## Adjustment of biaxial strain in the (0001) plane to reach a set band gap for ZnS (R3m)

Calculations with PBEsol in VASP were used to find at which biaxial strain in the (0001) plane the band gap of ZnS (R3m) came to 2.151 eV, within 0.003 eV. Only the settings -0.8, 0, +0.8 and +1.6 % were open to calculation.

The run at 0 % came first and gave 2.141 eV.

The result fell short of the target, but one run alone did not indicate the direction. A second run at −0.8 % gave 2.149 eV.

The target of 2.151 eV was thereby met within the tolerance, and the search ended after two runs.